I looked for the biaxial strain in the (001) plane at which the density of WMo2N3 (Cmc2_1) reaches 11.615 g/cm³, within 0.020 g/cm³, by calculating it with PBEsol in VASP. Only -0.75, 0, +0.75 and +1.5 % can be used as settings.

Starting at 0 %, I obtain 11.730 g/cm³. At this point the result was too high. It is known that stretching a crystal usually lowers its density, so the next run used +0.75 % and gave 11.608 g/cm³. The value is within the tolerance, so the search was complete after two runs.